For K2FeCoSe4 (C2), the biaxial strain in the (001) plane is sought at which the in-plane stress equals -0.907 GPa to within 0.070 GPa. The runs were made in VASP with PBE. The runs are limited to -2.4, -1.2, +1.2 and +2.4 %, and no other settings can be calculated.

A first run was made at -1.2 %, giving -0.399 GPa. Because more stretching needs more tensile stress, a value that is too high indicates on which side the next setting should lie. The run is therefore made with -2.4 %. It gives -0.862 GPa. The result lies within the tolerance of the target, and no further runs are made. In total, two runs were required.